# Search over strain along [1-100] under uniaxial stress for the density of Ru (hcp)

Target: a density of 12.096 g/cm³ for Ru (hcp), to within 0.020 g/cm³. Variable: strain along [1-100] under uniaxial stress. Calculations: rev-vdW-DF2, CP2K. Calculations are available only at 0, +1.2, +2.4 and +3.6 %.

An initial calculation at 0 % gives 12.306 g/cm³.

The result is too high. The next setting, +2.4 %, was taken on the side indicated by the fact that stretching a crystal usually lowers its density. It gave 12.145 g/cm³.

A straight line through the last two results puts the target near +3.1 %. At +3.6 %, the nearest setting available, the value is 12.064 g/cm³.

No setting meets the tolerance. The neighbouring settings +2.4 % and +3.6 % bracket the target 12.096 g/cm³, but neither result is close enough. The closest is +3.6 %, with 12.064 g/cm³. Linear interpolation between the two results reaches the target at about +3.1 %.